Volume per atom among crystals that contain lutetium

We look for a volume per atom of 14.17 Å³, within 0.50 Å³, among 11 crystals that contain lutetium. Each candidate gets its own r2SCAN calculation in VASP 6.6.1.

Already known for all candidates is the mean atomic mass, listed here:

| candidate | mean atomic mass (u) |
|---|---|
| LuCoCuP2 (I-4m2) | 71.9 |
| Lu3Sc5S (P-62m) | 86.9 |
| LuMg2TaO6 (P4/mmm) | 50.1 |
| LuBO3 (R-3c) | 46.8 |
| LuMgCuAs2 (P3m1) | 82.5 |
| LuYTa2O8 (P2) | 62.8 |
| LaLuO3 (P-6m2) | 72.4 |
| LuZrHf2 (Pmm2) | 155.8 |
| LuAgSi (P-62m) | 103.6 |
| LuAlO3 (R3c) | 50.0 |
| LuNi2 (cubic Laves) | 97.5 |

Among crystals that contain lutetium, those with a higher mean atomic mass mostly have a larger volume per atom. We use this trend to choose the next candidate.

1. We start with LuBO3, which gives 11.34 Å³.
2. The result is below the target, so we pick a crystal with a higher mean atomic mass. This is LuYTa2O8, with 62.8 u. It yields 12.13 Å³.
3. Drawing a straight line through the last two points gives a mean atomic mass near 104.1 u. LuAgSi, at 103.6 u, is the nearest remaining choice. It yields 18.92 Å³.
4. A straight line through the last two results puts the target at a mean atomic mass of about 75.1 u. Of the remaining candidates, LaLuO3 comes nearest, at 72.4 u. It gives 20.04 Å³.
5. Contrary to the rule of thumb, LaLuO3 moved the result away from the target. The mean atomic mass does not account for everything. More candidates follow. Since the result is too high, the next choice is LuCoCuP2, with a lower mean atomic mass of 71.9 u. The calculation gives 13.69 Å³.

This crystal is the one we were looking for. The search ends after five runs.